### The pressure at which Fe2SiSn (P-6m2) attains a given mean nearest-neighbour distance

At what pressure does the mean nearest-neighbour distance of Fe2SiSn (P-6m2) come to 2.402 Å, within 0.002 Å? This is settled by calculations with PBE in the unnamed plane-wave code. Runs could be performed at 0, 3, 6 and 9 GPa and at no other settings.

The search starts at 0 GPa, which gives 2.436 Å. The result is too high, and because pressure usually brings the atoms closer together, the search moves to 3 GPa, where the value is 2.418 Å. A linear estimate from the last two runs puts the target near 5.7 GPa. The closest setting available is 6 GPa, which gives 2.402 Å. This lies within the tolerance, and the search ends after three runs.